Calculations with PBEsol in the unnamed plane-wave code are made, candidate by candidate, to find which of 11 crystals that contain zinc reaches an effective electron mass of 0.34 mₑ within 0.01 mₑ. Listed below is the minimum direct gap of every candidate, as known from earlier calculations.

<table>
<tr><th>candidate</th><th>minimum direct gap (eV)</th></tr>
<tr><td>Zn3HgSeS3 (P3m1)</td><td>0.8</td></tr>
<tr><td>ZnGaIn3CdO8 (R3m)</td><td>1.2</td></tr>
<tr><td>Zn5Cd2Te7 (R3m)</td><td>0.8</td></tr>
<tr><td>ZnBeGeSnP4 (I-4)</td><td>1.1</td></tr>
<tr><td>SrZn2O3 (Immm)</td><td>1.9</td></tr>
<tr><td>ScZn3InO6 (R3m)</td><td>1.3</td></tr>
<tr><td>ZnAl4As4Se (R3m)</td><td>1.5</td></tr>
<tr><td>KLuZnH6 (P3m1)</td><td>1.4</td></tr>
<tr><td>ZnSi2SnO7 (C2)</td><td>3.2</td></tr>
<tr><td>Zn3Hg2SeS4 (I-4m2)</td><td>0.3</td></tr>
<tr><td>CaZn3O4 (R3m)</td><td>1.0</td></tr>
</table>

A trend is known from earlier results for crystals that contain zinc: a larger minimum direct gap mostly goes with a larger effective electron mass. It is applied here to guide the choice.

Calculation of the first candidate, ZnSi2SnO7, yields 0.38 mₑ. With the result too high, ZnAl4As4Se is calculated next, as its minimum direct gap of 1.5 eV is smaller. The value obtained is 0.34 mₑ. This crystal is therefore the one sought, and the search ends after two runs.